At what share of Si replaced by C is the density of SiO2 (P4_12_12) equal to 2.5 g/cm³, within 0.1 g/cm³? MACE-MPA-0 calculations in MACE give the answer. Runs are possible only at the following settings: 0, 25, 50 and 75 %.

The first run, at 0 %, gives 2.1 g/cm³. Starting at the extreme setting left a value that is too low. Every remaining setting lies on one side. The next run uses 50 % and gives 2.7 g/cm³.

A straight line through the last two runs reaches the target at about 33 %. The nearest available setting is 25 %, which gives 2.5 g/cm³. The result lies within the tolerance, so no further run is needed.